This section describes a search: at which strain along [111] under uniaxial stress does the mean nearest-neighbour distance of KTaO3 (cubic perovskite) come to 2.163 Å, within 0.001 Å? The calculations were done with PET-OMat-S, using UPET 0.3.1. The choice is limited to -4.5, -3, -1.5 and 0 %. Runs at other settings are not possible.

Our starting point is 0 %, which gives 2.180 Å. The result so far is too high, and stretching a crystal usually moves its atoms apart. On that basis the search continues with −1.5 %, which returns 2.172 Å.

A straight line through the last two runs reaches the target at about −3.2 %. The nearest available setting is −3 %, which gives 2.164 Å. That is close enough to the target of 2.163 Å, and the search stops after three runs.